We look for the shear strain between [100] and [010] that brings the minimum optical phonon frequency of HfO2 (P2_1/c) to 115.21 cm⁻¹, allowing a deviation of 0.40 cm⁻¹. Each run uses PBEsol in the unnamed plane-wave code. Runs are possible at 0, +1.5, +3 and +4.5 % and at no other setting.

The search begins with a run at 0 %, which gives 116.03 cm⁻¹. Next comes +1.5 %, which gives 115.03 cm⁻¹. It is chosen because the first run, made at the extreme setting, gave a value that was too high, so only settings on the opposite side are left to try. That result is close enough to 115.21 cm⁻¹, and the search stops after two runs. If we interpolate between the runs, exactly 115.21 cm⁻¹ corresponds to about +1.23 %.